Task: tune the biaxial strain in the (0001) plane until Al2O3 (R-3c) has a density of 3.821 g/cm³, within 0.020 g/cm³. All runs are PBE in VASP. The available settings are limited to -3, -1.5, 0, +1.5 and +3 %, and the answer must be sought among these.

At 0 % the first run comes out at 3.868 g/cm³. The value so far is too high. Since stretching a crystal usually lowers its density, the next run uses +3 %, which gives 3.696 g/cm³. From a straight line through the two latest results, the target should be near +0.8 %. At +1.5 %, the closest option, the result is 3.780 g/cm³. Neither 0 % nor +1.5 % gets within the tolerance of the target, although 3.821 g/cm³ lies between their results and the two settings are neighbours. The nearer one is +1.5 %, with 3.780 g/cm³. A straight line through both results crosses 3.821 g/cm³ at about +0.8 %.

Here are all the runs from above, in the order they were made:

| strain (%) | density (g/cm³) |
|---|---|
| 0 | 3.868 |
| 3 | 3.696 |
| 1.5 | 3.780 |